We want the mean nearest-neighbour distance of CsGeI2Br (Pmmm) to come to 3.077 Å, give or take 0.002 Å, by changing the biaxial strain in the (001) plane. Each run is a calculation with PET-OMAD-S in UPET 0.3.1. Only the following settings are available for runs: -1, 0, +1 and +2 %.

The run at 0 % comes first and gives 3.074 Å.

The value so far is too low. Since stretching a crystal usually moves its atoms apart, the next setting should be +1 %. The run at +1 % gives 3.082 Å.

Between 0 % and +1 %, which are adjacent settings, the result crosses the target of 3.077 Å. Neither of them is within the tolerance, however. Of the two, 0 % comes closest with 3.074 Å. Drawing a straight line between the two results, we would expect the target at about +0.4 %.